# CdSe (zinc blende): adjusting the biaxial strain in the (001) plane to reach a given volume per atom

Using Quantum ESPRESSO and PBEsol, we look for the biaxial strain in the (001) plane at which the calculated volume per atom of CdSe (zinc blende) equals 28.346 Å³, allowing a deviation of 0.020 Å³. You are limited to the settings -1.6, -0.8, 0, +0.8 and +1.6 %, and no runs can be made at values in between.

As a starting point we take -0.8 %, and the result is 28.098 Å³. Our current result is too low, and we know that stretching a crystal usually gives it more volume. This tells us which side of the range to search, and the next run, with +0.8 %, gives 28.346 Å³. That is close enough to the target of 28.346 Å³, and the search stops after two runs.